Which biaxial strain in the (001) plane gives ScAlO3 (C2/m) the volume per atom we want

I search for the biaxial strain in the (001) plane that gives ScAlO3 (C2/m) a volume per atom of 10.19 Å³, within 0.02 Å³. The runs use rigid-ion Morse in LAMMPS. I can run the calculations at -2.25, -1.5, -0.75 and 0 % and at no other settings.

Starting at 0 %, I get a value of 10.42 Å³.

At this point the result is too high, and stretching a crystal usually gives it more volume. That points to −0.75 %, and the run there gives 10.31 Å³.

Going by a straight line through the last two points, the target lies at about −1.57 %. So I take −1.5 %, the nearest setting, which gives 10.20 Å³.

That is within the tolerance, and the search stops here.